Among 10 crystals of the CsCl type, we look for one with a density of 6.69 g/cm³ within 0.40 g/cm³, calculating the density with PBE in the unnamed code for one candidate at a time. Each candidate comes with a known mean atomic mass, collected in the table below.

```
candidate,mean atomic mass (u)
CsBe,71
PbTe,167
TaF,100
NaSc,34
CuO,40
CuF,41
KCr,46
EuMn,103
InAs,95
AuSb,159
```

Among crystals of the CsCl type, a higher mean atomic mass mostly goes with a higher density, according to earlier results. The search uses this to pick the next candidate.

1. The search starts at PbTe, whose density is 8.67 g/cm³.
2. The result is too high. A lower mean atomic mass points to EuMn, with 103 u, and the calculation gives 6.46 g/cm³.

The result matches the target within the tolerance, which identifies this crystal as the one sought.